The goal is to find the pressure that brings the density of CsO2 (I4/mmm) to 4.00 g/cm³, with a tolerance of 0.02 g/cm³. Each run is a PBE calculation in VASP 6.6.1. You can only run the calculation at the following settings: 0, 0.5, 1, 1.5 and 2 GPa.

The calculation at 0 GPa comes out at 3.74 g/cm³. We move to 1 GPa, since the value so far is too low and pressure raises the density. This run gives 3.93 g/cm³. From a straight line through the last two points, the target should lie near 1.37 GPa. The closest setting we can use is 1.5 GPa, and there the result is 4.01 g/cm³. The result is within the tolerance, and the search is finished after three runs.